### Finding the biaxial strain in the (11-20) plane at which LiAlO2 (R-3m) reaches a given Young's modulus

At which biaxial strain in the (11-20) plane does LiAlO2 (R-3m) have a Young's modulus of 244 GPa, within 2 GPa? The calculations below, done with PBEsol in Quantum ESPRESSO 7.5, answer this. The available settings for runs are -0.8, 0, +0.8 and +1.6 %, and no others.

The first setting is 0 %. The result is 259 GPa.
The value lies above the target. To learn which way to go, a second run was made at +0.8 %, giving 245 GPa.
The result is within the tolerance. The search is finished after two runs.